# Screening of crystals of space group P4/mmm that contain fluorine by bulk modulus

The task is to find which of 13 crystals of space group P4/mmm that contain fluorine has a bulk modulus of 24 GPa, within 2 GPa. The bulk modulus is calculated for one candidate at a time with PET-MAD-S 1.6 in UPET 0.3.1.

Earlier calculations provide the mean nearest-neighbour distance for every candidate, as given in the following table.

| candidate | mean nearest-neighbour distance (Å) |
|---|---|
| TaSF2 | 2.1096 |
| Ca3PbF8 | 2.3927 |
| CsGeI2F | 2.8607 |
| Rb2ClF | 3.1228 |
| CsRbClF | 3.1287 |
| CsRbMg2F6 | 2.2199 |
| K2CaZnF6 | 2.2243 |
| Rb2CuBiF6 | 2.3529 |
| SnPbF4 | 2.5306 |
| Rb2NaBiF6 | 2.3586 |
| HfTeF2 | 2.2542 |
| BaYSe2F | 2.7021 |
| RbBr2F | 2.5170 |

The choice is guided by a trend seen in earlier results for crystals of space group P4/mmm that contain fluorine: where the mean nearest-neighbour distance is larger, the bulk modulus is mostly lower.

First, HfTeF2 was calculated, giving 81 GPa.

The result exceeds the target. The next candidate is therefore CsGeI2F, whose mean nearest-neighbour distance is larger at 2.8607 Å. Its result was 27 GPa.

The value lies above the target. The next calculation was for Rb2ClF, which has a larger mean nearest-neighbour distance (3.1228 Å), and the result was 20 GPa.

After three runs, no crystal meeting the condition has been found. The results and the search rule together place the mean nearest-neighbour distance of the wanted crystal between 2.8607 Å and 3.1228 Å, a range that no remaining candidate occupies. Nearest to the target of 24 GPa was CsGeI2F, with 27 GPa.